Tuning the minimum direct gap of Bi2Se3 (R-3m) by varying the biaxial strain in the (0001) plane

The question was at which biaxial strain in the (0001) plane Bi2Se3 (R-3m) would have a minimum direct gap of 0.54 eV, to within 0.01 eV. Calculations with mBJ in VASP were used to answer it. Before these calculations, all structures had been relaxed with PBE+D3(BJ). Runs were possible only at the settings -0.8, 0, +0.8 and +1.6 %, so the calculations were limited to these values.

A first run was made at 0 %. It gave 0.63 eV. The value was above the target. Since one run could not show the direction, a second run was made at +0.8 %, which gave 0.58 eV.

A straight line through the last two runs reached the target at about +1.44 %. The nearest available setting was +1.6 %, which gave 0.54 eV. This met the target of 0.54 eV within the tolerance, so the search was complete.

The runs were recorded in the table below in the same order as they were made.

| strain (%) | minimum direct gap (eV) |
|---|---|
| 0 | 0.63 |
| 0.8 | 0.58 |
| 1.6 | 0.54 |